### The share of As replaced by P that gives GaAlAs2 (P-4m2) a chosen lattice parameter c

This entry finds the share of As replaced by P at which the lattice parameter c of GaAlAs2 (P-4m2) reaches 5.73 Å, within 0.01 Å. Calculations with PW91 in GPAW 26.7.0 supply each value. Runs are possible at 0, 25, 50, 75 and 100 % only.

Starting at 75 %, the calculation gives 5.57 Å. This is below the target. One run does not show which way to move, so a second run follows at 50 %. It gives 5.62 Å. The value moved toward the target without reaching it. A run further on, at 0 %, gives 5.74 Å. With this result inside the tolerance, the search concludes after three runs.